For GeO2 (rutile), we searched for the biaxial strain in the (001) plane at which the density equals 6.241 g/cm³ to within 0.010 g/cm³, using rigid-ion Morse as implemented in LAMMPS. The setting can take only the values -3, -2, -1 and 0 %, and no other values were available for the calculations.

We started at 0 %, which gives 6.159 g/cm³. At this point the value is too low. It is known that stretching a crystal usually lowers its density. Following this, we chose −2 %, which gives 6.325 g/cm³. The linear estimate based on the last two runs is about −1.0 %. At −1 %, the nearest setting available, the result is 6.242 g/cm³. With this, the target of 6.241 g/cm³ is met within the tolerance, and the search is finished after three runs.